## Screening point defects in crystals that contain phosphorus by change in volume per atom

Which of 13 point defects in crystals that contain phosphorus has a change in volume per atom of 1.0 %, within 0.2 %? I calculate the change in volume per atom with PBE in the unnamed code, one candidate at a time. The table gives the distance to the site's neighbours of each candidate, taken from earlier calculations.

| candidate | crystal structure | defect | mean distance to neighbours (Å) |
|---|---|---|---|
| GaInSbP | P3m1 | Pb-doped, +2% biaxial strain in the (0001) plane, cell of 36 atoms | 2.94 |
| Li2PNO6 | R32 | Zn-doped, cell of 40 atoms | 2.16 |
| Ru2SbP | Pmn2_1 | 12.5% Se | 2.58 |
| TaNbP2 | Imm2 | 6.25% As | 2.59 |
| Li4Zn4AsP3 | P-43m | Sn-doped, cell of 48 atoms | 2.63 |
| Ga5In2As2P5 | R3m | 16.7% Se | 2.59 |
| Al2Ga2AsPN2 | P2 | C-doped, cell of 32 atoms | 1.99 |
| Ca4P2O | I4/mmm | Cl-doped, cell of 35 atoms | 2.54 |
| InTlP2 | Cm | 12.5% Ge, −2% biaxial strain in the (11-20) plane | 2.62 |
| Ga4SbAsP2 | Amm2 | Si-doped, cell of 32 atoms | 2.44 |
| GaInP2 | R3m | Hg-doped, cell of 28 atoms | 2.53 |
| Sc8P3I3 | C2/m | S-doped, cell of 28 atoms | 2.53 |
| Ga4In3As2P5 | Cm | Si-doped, cell of 28 atoms | 2.46 |

Among point defects in crystals that contain phosphorus, those with a larger distance to the site's neighbours have mostly shown a larger change in volume per atom in earlier results. I relied on this when selecting candidates.

1. The first candidate is Si-doped Ga4SbAsP2, with a change in volume per atom of -0.5 %.
2. To bring the value up, I pick TaNbP2 with 6.25% As, with a larger distance to the site's neighbours (2.59 Å), and get 0.6 %.
3. The last two results, joined by a straight line, suggest a distance to the site's neighbours of about 2.64 Å. I take Sn-doped Li4Zn4AsP3 (2.63 Å) as the nearest candidate left and get 1.5 %.
4. The result is too high. I move to a smaller distance to the site's neighbours and try InTlP2 with 12.5% Ge (2.62 Å), which gives 1.0 %.

This crystal meets the target of 1.0 %, which ends the search.